Among 15 crystals of space group I4/mmm that contain aluminium, one with a density of 4.30 g/cm³ within 0.10 g/cm³ is sought. Candidates are calculated one after another using SevenNet-0 in SevenNet 0.13.0. For each candidate, the mean atomic mass is available in advance:

```
candidate,mean atomic mass (u)
AlIn4N5,56
MnAl4Pt,60
TiAl3,32
ScAl2GaAs4,59
NbAl3,43
AlGa2Co3,57
TiMn4Al8,37
YScAl2As4,61
Al2NiPt,77
Al2SeO2,33
ZrAl8Co4,42
ScAlTl2F8,53
Al3Cu4,48
HfAl3,65
Al2Ru,52
```

The choice of candidates rests on a trend seen in earlier results for crystals of space group I4/mmm that contain aluminium, where a higher mean atomic mass mostly comes with a higher density. Calculated first, Al2Ru has a density of 6.09 g/cm³. As the result exceeds the target, the next candidate has a lower mean atomic mass. This is TiMn4Al8, at 37 u, which gives 4.34 g/cm³. This crystal is therefore the one sought, and the search ends.